### Search among crystals that contain nickel for a target maximum atomic spin moment

Which of 8 crystals that contain nickel has a maximum atomic spin moment of 3.214 μB, within 0.060 μB? The maximum atomic spin moment is calculated one candidate at a time with PBEsol in Quantum ESPRESSO 7.5.

The volume per atom of each candidate is known from earlier calculations:

| candidate | structure | volume per atom (Å³) |
|---|---|---|
| FeNiPd2 | P2/m | 13.03 |
| MgTi2NiO6 | R3 | 10.00 |
| FeCo3Ni3Pd | P-4m2 | 11.07 |
| Mn3Co3Ni2N2 | P4mm | 10.12 |
| Li4NiRu3O8 | R-3m | 8.98 |
| TiNiO3 | R-3 | 9.80 |
| MnNi2Ge | Heusler | 11.67 |
| TiNi4PbO8 | F-43m | 10.85 |

Earlier data on crystals that contain nickel show a trend. A larger volume per atom mostly comes with a larger maximum atomic spin moment.

First candidate: FeCo3Ni3Pd. Result: 2.608 μB. Too low. Next is MnNi2Ge, whose volume per atom is larger at 11.67 Å³. The result is 3.247 μB. This is the crystal sought. The search ends after two runs.